### Candidates among crystals of three elements with a prescribed effective electron mass

Here the aim was an effective electron mass of 0.164 mₑ, within 0.010 mₑ, among 9 crystals of three elements. Each candidate was calculated in turn at the MVS level in VASP 6.6.1. For the geometries, we relied on an earlier relaxation with r2SCAN. Earlier calculations provide the minimum direct gap for every candidate, as given below.

| candidate | structure | minimum direct gap (eV) |
|---|---|---|
| LuInN2 | I4_1/amd | 1.95 |
| ZrSi3C4 | Amm2 | 2.05 |
| YInN2 | I4_1/amd | 2.20 |
| LiGaS2 | I-42d | 4.19 |
| ScInN2 | I4_1/amd | 2.47 |
| MgCdO2 | I-42d | 1.94 |
| AlInO3 | R3c | 3.55 |
| NaGaS2 | I-42d | 3.96 |
| GaAuS2 | I-42d | 1.12 |

For crystals of three elements, earlier results indicate that the effective electron mass is mostly larger where the minimum direct gap is larger. This served as a guide in the search.

Starting with NaGaS2, we obtain an effective electron mass of 0.333 mₑ. Next, ScInN2 was chosen for its smaller minimum direct gap of 2.47 eV, since the previous value was too high. It yields 0.578 mₑ. For ScInN2, the value departs from the target despite the rule of thumb, showing that the minimum direct gap is not all that matters. We proceeded with the search. Being too high, the value calls for a smaller minimum direct gap. For GaAuS2, with 1.12 eV, the result is 0.162 mₑ. Since its value matches the target of 0.164 mₑ within the tolerance, this crystal is the one that was looked for.